**Finding the thickness of a film with (100) faces that gives K2S3 (Cmc2_1) a chosen minimum direct gap**

The aim is to find the thickness of a film with (100) faces at which K2S3 (Cmc2_1) has a minimum direct gap of 1.824 eV, to within 0.030 eV. Each trial setting is calculated with PBE using Quantum ESPRESSO. Runs are available at 3.7, 7.3, 11 and 14.7 Å and at no other settings.

The first run, at 14.7 Å, gives 1.302 eV. With the starting setting at the edge of what is available and its result below the target, the search can only proceed in one direction. It moves to 11 Å, where the calculation returns 1.361 eV. The last step went the right way but not far enough, so the next run is at 3.7 Å, further on. It gives 1.805 eV. With 1.805 eV at 3.7 Å, the target is met, and the search ends after three runs.